The question here is what biaxial strain in the (001) plane brings the density of VCo3N (Pm-3m) to 7.45 g/cm³, within 0.01 g/cm³. Runs with PET-OMat-S in UPET 0.3.1 are used to find it. Within this data set, results can only be looked up at 0, +0.5, +1 and +1.5 %.

At 0 %, the first calculation gives 7.55 g/cm³. At this point the value is too high. The search continues on the side given by the fact that stretching a crystal usually lowers its density, which leads to +0.5 % and a result of 7.50 g/cm³. Drawing a straight line through the last two results puts the target near +1.00 %. The closest setting that can be used is +1 %, and it gives 7.45 g/cm³. That lies close enough to the target of 7.45 g/cm³, so no further runs are needed.